# The refractive index of crystals that contain oxygen and the search for a match

Calculations with PBEsol, run in the unnamed plane-wave code, are used here to find which of 16 crystals that contain oxygen has a refractive index of 2.01, within a tolerance of 0.03, testing one candidate at a time.

The table below gives the band gap for each candidate, taken from earlier calculations.

```
candidate  structure  band gap (eV)
SiO2          rutile            5.4
ScAlIn2O6       C2/m            1.6
LiTaO3           R3c            3.8
SnSiO4         F-43m            3.0
La2O3          P-3m1            3.8
BaTiO3          P4mm            1.8
HfO2        P4_2/nmc            4.6
ZrHfO4         P-4m2            4.2
TiO2          rutile            1.9
BaSrHf2O6        R3m            3.7
Al2O3           R-3c            6.0
Y2ScAlO6        C2/m            4.2
ZrSnO4        I4_1/a            3.2
LuScB2O6         R-3            4.5
RbKNb2O6        I4mm            1.5
ScBO3           R-3c            4.3
```

In earlier results for crystals that contain oxygen, the band gap and the refractive index have mostly moved in opposite directions, so that a larger band gap meant a lower refractive index. The search follows this trend.

1. First in line is RbKNb2O6, with a result of 2.39.
2. To bring the value down toward the target, we take ZrSnO4, with a larger band gap of 3.2 eV. Its result is 2.31.
3. This is too high, so the next candidate should have a larger band gap: LuScB2O6, with 4.5 eV. It gives 1.93.
4. The result is below the target. Turning to a crystal with a smaller band gap, we pick Y2ScAlO6 (4.2 eV) and get 2.13.
5. Following a straight line through the latest pair of results gives a band gap of about 4.4 eV. At 4.3 eV, ScBO3 is the closest candidate left, and it gives 1.99.

The target of 2.01 has now been reached closely enough, and this crystal ends the search after five runs.